We want the pressure at which the mean nearest-neighbour distance of SnGeSiC (Cm) comes to 2.073 Å, give or take 0.003 Å, and we are finding it with AM05 in VASP 6.6.1. For now, the set of settings we can run is limited to 0, 5, 10 and 20 GPa.

First up is the run at 10 GPa, which gives 2.048 Å.

So far the result is too low. Since pressure usually brings the atoms closer together, we moved to 5 GPa next, and that gave 2.071 Å.

That result falls inside the tolerance, which completes the search.